We seek the biaxial strain in the (0001) plane at which GeTe (R3m) has a band gap of 0.541 eV (tolerance 0.020 eV). The band gap is calculated with rSCAN, using VASP 6.6.1. The available settings are -2, -1, 0, +1 and +2 %. Runs cannot be performed anywhere else.

A first calculation at 0 % yields 0.599 eV. The result is too high. To find the direction a second run is needed: at -2 % it gives 0.413 eV. Linearly, the target would lie at about -0.6 %. The closest setting available is -1 %. It gives 0.528 eV. That is close enough to the target, so we stop here.